This search covers 16 films with (11-20) faces. The target is an ionisation energy of 6.02 eV, within 0.05 eV. rev-vdW-DF2 calculations in CP2K are run for one candidate at a time. Structural relaxation was done separately, using PBEsol.

The band gap of each candidate is known from earlier calculations. The values are listed below.

```
candidate,crystal structure,film,band gap (eV)
CdHgTeSe(11-20),R3m,6.7 Å,0.87
NaTaO3(11-20),R3c,8.2 Å,2.92
Pb3SeS2(11-20),P-3m1,4.2 Å,1.57
SiGe3Sn2(11-20),P3m1,"4.2 Å, H-capped",1.81
Cd2SeS(11-20),R3m,8.4 Å,1.50
Zn3Hg2S5(11-20),R3m,7.8 Å,1.49
MgSnN2(11-20),P3m1,3.4 Å,1.29
Al2AsP(11-20),R3m,9.9 Å,0.89
Zn3CdHgS5(11-20),R3m,7.8 Å,1.69
Al2SbAs(11-20),P3m1,8.4 Å,1.33
Ga3AlN4(11-20),P3m1,6.3 Å,1.99
ZnSnSbAs(11-20),R3m,8.5 Å,0.24
Al2GaAs2P(11-20),P3m1,5.9 Å,0.35
Al3InSb3As(11-20),R3m,8.7 Å,0.51
CaScTlN2(11-20),R3m,3.4 Å,0.86
In5As2P3(11-20),R3m,8.4 Å,1.06
```

The choice of candidates follows a trend seen in earlier results for films with (11-20) faces. In these, a larger band gap usually comes with a higher ionisation energy.

The calculation for CdHgTeSe(11-20) comes first. It yields 5.29 eV.

This is too low. A crystal with a larger band gap is next: Zn3Hg2S5(11-20), with 1.49 eV. It gives 6.00 eV.

This matches the target of 6.02 eV within the tolerance. It is the crystal that was sought.